The question here is at which biaxial strain in the (0001) plane the strain normal to the plane of IrSn (NiAs type) reaches -0.97 %, within 0.10 %, and calculations with PBE in VASP are used to answer it. At our disposal are runs at the settings -1.6, -0.8, +0.8 and +1.6 % and at no others, and it is within this set that the answer has to be found.

We begin at -0.8 %, where the calculation gives 0.67 %. It is known that a crystal that is stretched in a plane usually gets thinner across it. With the current value too high, this fixes the side on which the search must continue, and the run with +0.8 % returned -0.64 %. This is closer, though not yet close enough, so we continue in the same direction to +1.6 %, where the result is -1.26 %. No available setting gives a result within the tolerance. The target -0.97 % falls between the results for the neighbouring settings +0.8 % and +1.6 %, yet both remain too far from it. Of these, +1.6 % comes closest, at -1.26 %. Interpolating linearly between them, the target would be reached near +1.23 %.